Calculations with PBEsol in VASP 6.6.1 are used to find the biaxial strain in the (001) plane at which BaHf2PbO6 (P4/mmm) attains a mean nearest-neighbour distance of 2.1746 Å, to within 0.0050 Å. Calculations are available only at the settings -4.5, -3, -1.5 and 0 %.

At 0 %, the initial run gives 2.2311 Å. Physical reasoning fixes the next step. The present value is too high, and stretching a crystal usually moves its atoms apart, so the search continues with -3 %, giving 2.1891 Å. By a linear estimate through the last two points, the target lies at about -4.0 %. The next run therefore uses -4.5 % and gives 2.1658 Å. The search concludes without success. The target of 2.1746 Å lies between the values for the adjacent settings -4.5 % and -3 %, and both miss it by more than the tolerance. The closer value, 2.1658 Å, belongs to -4.5 %. A linear estimate puts the required setting at about -3.9 %.